**Screening crystals that contain hafnium by elastic constant C12**

Among 12 crystals that contain hafnium, the aim was an elastic constant C12 of 143.6 GPa to within 7.0 GPa. Each candidate was calculated in turn with PET-OMat-S in UPET 0.3.1. Earlier calculations had given the volume per atom for every candidate, as listed below.

```
candidate   structure  volume per atom (Å³)
HfTaVC3          P3m1                  10.9
HfCrN2            P-6                  10.7
ZrHfGa6          I4mm                  17.4
HfSiN2          P-6m2                  10.2
HfTi3C3N          R3m                  10.7
HfTiV2C2N2     P4/mmm                  10.2
ZrHfIn6          I4mm                  22.9
HfC         rock salt                  12.5
ZrHfAlCu        F-43m                  18.4
Ba2HfSe2S2     I4/mmm                  29.3
HfSi2          P6_422                  16.3
Zr2HfSiO8       I-42m                  10.9
```

Among crystals that contain hafnium, earlier results had shown that the elastic constant C12 was mostly lower where the volume per atom was larger. We used this to pick candidates.

1. First, ZrHfGa6 was calculated and gave 57.5 GPa.
2. This was too low, so the next candidate had a smaller volume per atom: HfSiN2, at 10.2 Å³. It gave 213.3 GPa.
3. Following a straight line through the last two points to a volume per atom of about 13.4 Å³, we chose HfC (12.5 Å³). The result was 103.6 GPa.
4. To bring the value up, we picked HfCrN2, with a smaller volume per atom of 10.7 Å³, and obtained 204.7 GPa.
5. The result was above the target, so HfTaVC3 came next, at a larger volume per atom of 10.9 Å³. It gave 145.7 GPa.

That matched the target of 143.6 GPa, so the search stopped after five runs.